The aim of this search is a density of 7.377 g/cm³ within 0.300 g/cm³ among 10 crystals of space group P4/mmm. The density of each candidate was calculated individually with PBEsol in Quantum ESPRESSO. The table below gives the known mean atomic mass for every candidate.

| candidate | mean atomic mass (u) |
|---|---|
| NaLiBr2 | 47.4 |
| ZnAl2SiO6 | 24.3 |
| LaMnAu2 | 146.9 |
| TaNbAl6 | 54.5 |
| K2PdCl4 | 46.6 |
| LaPd2Pb | 139.7 |
| LaNbC2 | 64.0 |
| HfTiCN | 63.1 |
| SnPbTeSe | 133.1 |
| RbLaHf2O6 | 67.7 |

I picked the next candidate using a trend seen in earlier results for crystals of space group P4/mmm, where those with a higher mean atomic mass mostly also have a higher density.

Starting with TaNbAl6, I obtain 5.803 g/cm³. To raise the result, I turned to LaNbC2, which has a higher mean atomic mass of 64.0 u. Its result is 7.335 g/cm³. With this result, the crystal meets the target value 7.377 g/cm³, and no further candidates were needed.